At what share of Ga replaced by Al does the longitudinal speed of sound of GaInSb2 (P3m1) come to 3.834 km/s, give or take 0.007 km/s? This search answers the question with MACE-MPA-0 calculations run in MACE. Runs are available at 0, 33.3, 66.7 and 100 % and at no other settings.

Starting at 0 %, we get a result of 3.689 km/s.

With the starting setting at the edge of what is available and its result below the target, the search can only proceed in one direction. It moves to 66.7 %, where the calculation returns 3.791 km/s.

From the last two results, a linear estimate places the target at roughly 95 %. The run at 100 %, the nearest available setting, yields 3.836 km/s.

With this result inside the tolerance, we stop after three runs.